The aim is to find the shear strain between [001] and [110] at which GaAl3N4 (P-43m) has a band gap of 4.73 eV, to within 0.01 eV. The runs use G0W0@PBEsol in VASP 6.6.1. All structures used here come from a prior relaxation with PBEsol. We can only run the calculations at 0, +1.8, +3.6 and +5.4 %.

First setting: +3.6 %. Result: 4.63 eV. Since the value is too low and one run cannot tell the direction, we also run at +5.4 %. The result is 4.51 eV. From the last two runs, a linear estimate points to +2.1 %. Rounding to the nearest available setting, we run at +1.8 % and obtain 4.73 eV. That result is close enough to the target of 4.73 eV, and we stop after three runs.